Among 12 films with (001) faces, I searched for an ionisation energy of 4.93 eV within 0.10 eV, running LDA in SIESTA 5.4.2 for one candidate at a time.

Each candidate already has a calculated band gap from earlier work. These are the values:

```
candidate        crystal structure                     film  band gap (eV)
CaSO4(001)                    Cmcm                   14.0 Å           5.83
Mg2ZnCdO4(001)                   –  12 Å, Cd at the surface           0.64
ZrTiO4(001)                 I4_1/a                   10.4 Å           3.07
Hf3Ta2O10(001)                   –   8 Å, Ta at the surface           0.32
AgCl(001)                        –   8 Å, Ag at the surface           1.13
SnO2(001)                   rutile                    6.4 Å           0.63
Na2AgCl3(001)                    –   8 Å, Na at the surface           2.19
Zn3Hg2F10(001)                   –   8 Å, Hg at the surface           2.47
Na3Li2Cl5(001)                   –  14 Å, Li at the surface           5.00
Ca3Mg2Cl10(001)                  –  10 Å, Mg at the surface           4.80
Si(001)                    diamond          9.5 Å, H-capped           1.16
MgZnO2(001)                      –  12 Å, Zn at the surface           1.32
```

The choice is guided by earlier results for films with (001) faces, where a larger band gap mostly came with a higher ionisation energy. First candidate: Ca3Mg2Cl10(001), with an ionisation energy of 7.40 eV. Above target, so the next candidate has a smaller band gap: AgCl(001) at 1.13 eV. It gives 5.53 eV. That is above target. Next is Hf3Ta2O10(001), with a smaller band gap of 0.32 eV. Result: 3.61 eV. A linear estimate through the last two runs gives about 0.88 eV in band gap. The closest candidate not yet run is Mg2ZnCdO4(001), at 0.64 eV. It gives 4.76 eV. Nothing found. Going by the data collected and the rule the search follows, the window for band gap is 0.64 eV to 1.13 eV, and no remaining candidate sits inside it. The nearest value came from Mg2ZnCdO4(001): 4.76 eV.